Picking out one of the crystals that contain aluminium by its transverse speed of sound

Using UPET 0.3.1 with PET-OMat-S, I went through 12 crystals that contain aluminium one at a time to find one with a transverse speed of sound of 3.357 km/s, within 0.100 km/s.

The mean atomic mass is already known for each candidate:

| candidate | structure | mean atomic mass (u) |
|---|---|---|
| AlCo6Mo | P4/mmm | 59.6 |
| Sc2AlN3 | C2/c | 26.5 |
| ScAlO3 | R3c | 24.0 |
| Al4AsP3 | Amm2 | 34.5 |
| AlIn4P5 | Imm2 | 64.1 |
| TiAlN2 | P3m1 | 25.7 |
| Ta3AlCo8 | C2/m | 86.8 |
| Al3Cu | C2/m | 36.1 |
| AlGa4In3As8 | Pm | 78.1 |
| ZrTiAl6 | P4/nmm | 37.6 |
| Al7Sb2As2P3 | R3m | 48.2 |
| AlSb | Pa-3 | 74.4 |

The choice leans on earlier results for crystals that contain aluminium, where a higher mean atomic mass has mostly meant a lower transverse speed of sound. The first run is for Ta3AlCo8: 2.992 km/s. The result is below the target, so the next candidate should have a lower mean atomic mass. AlGa4In3As8 has 78.1 u and comes out at 2.531 km/s. With AlGa4In3As8, the result moved off target despite its mean atomic mass. The search goes on. Being too low, the value points to a lower mean atomic mass. Accordingly, AlIn4P5 (64.1 u) is calculated next, giving 2.842 km/s. The last two results, joined by a straight line, point to a mean atomic mass of about 40.9 u. Among the candidates left, ZrTiAl6 is nearest, with 37.6 u, and gives 4.445 km/s. A linear estimate from the two most recent results suggests a mean atomic mass of approximately 55.6 u. The nearest remaining candidate is AlCo6Mo, with 59.6 u, which yields 3.333 km/s. That is the one. Finished after five runs.